I tried to identify which of 14 crystals of space group Imm2 has a minimum optical phonon frequency matching 55 cm⁻¹ within 4 cm⁻¹. For this I ran PET-OMat-S calculations in UPET, one candidate at a time.

For each candidate, the bulk modulus is known from earlier calculations, as shown in the following table.

```
candidate,bulk modulus (GPa)
AlWN2,270.78
InB2Sb2As,74.57
ZrMoP2,157.20
GaIn2SbN2,84.81
CdHg2S3,50.12
GaIn2SbP2,53.30
HfTiVN3,250.83
Nb2AsP,171.68
MnZnCdS3,59.73
Zn5TeSeS3,59.52
GaIn2SbAs2,47.04
SiGe9,58.02
TiWO4,113.59
HfMoN2,282.04
```

Among crystals of space group Imm2, a higher bulk modulus mostly goes with a higher minimum optical phonon frequency, according to earlier results. This helped me decide which candidate to try.

I began the search with TiWO4 and obtained 109 cm⁻¹. This was too high, so I chose a crystal with a lower bulk modulus next: GaIn2SbAs2, whose bulk modulus is 47.04 GPa. It gave 52 cm⁻¹. So this is the crystal I was searching for, and I stopped at this point.